Candidates: 14 crystals of two elements. Wanted: a transverse speed of sound of 2.32 km/s, tolerance 0.10 km/s. The transverse speed of sound is computed candidate by candidate with PBEsol in VASP. The following table gives the mean nearest-neighbour distance of each candidate. All values come from earlier calculations.

\begin{tabular}{lrr}
\hline
candidate & structure & mean nearest-neighbour distance (Å) \\
\hline
Ga2O3 & C2/m & 1.87 \\
SrSi2 & CdI2 type & 2.65 \\
MoN & P6\_3mc & 2.13 \\
ZrPd3 & Cu3Au type & 2.81 \\
NaC & I4\_1/acd & 1.93 \\
Cr3Si & Pm-3n & 2.30 \\
CaGe & Cmcm & 2.82 \\
SrRh2 & cubic Laves & 2.85 \\
FeAs2 & Pnnm & 2.33 \\
Si7C & Pmm2 & 2.13 \\
InCo & CsCl type & 2.66 \\
Ag3Pt & Pmmm & 2.80 \\
VPd & P4/mmm & 2.65 \\
PtTe2 & Pa-3 & 2.71 \\
\hline
\end{tabular}

Among crystals of two elements, a larger mean nearest-neighbour distance mostly goes with a lower transverse speed of sound. This is known from earlier results. The search uses it to pick candidates.

The first candidate is Ag3Pt. Its transverse speed of sound comes out as 1.82 km/s.

The value is too low, so the search moves to a smaller mean nearest-neighbour distance. VPd has 2.65 Å, and its result is 3.35 km/s.

Linear estimate from the last two results: mean nearest-neighbour distance of about 2.75 Å. Nearest remaining candidate: PtTe2, 2.71 Å. Result: 1.69 km/s.

By a straight line through the last two points, the target lies at a mean nearest-neighbour distance of about 2.69 Å. The next pick is InCo (2.66 Å), which gives 2.36 km/s.

This crystal fits. The search is complete after four runs.